### Target effective hole mass of MoS2 (R3m) and the corresponding biaxial strain in the (0001) plane

The question is at which biaxial strain in the (0001) plane the effective hole mass of MoS2 (R3m) comes to 0.603 mₑ, within 0.005 mₑ. It was answered by calculations with non-SCC DFTB+LJ using DFTB+. Relaxation of the crystal structures had been carried out with PBE+D3(BJ) before these calculations. Calculations can be performed only at the following settings: -1, -0.5, 0, +0.5 and +1 %.

The calculation at 0 %, the first of the series, gave 0.651 mₑ.

The result exceeds the target. Since one run cannot indicate the direction, a further run was made at -0.5 %, which yielded 0.678 mₑ.

A straight line through the last two runs reaches the target at about +0.89 %. The nearest available setting, +1 %, gave 0.605 mₑ.

The target of 0.603 mₑ was thus met within the tolerance, and no further runs were made.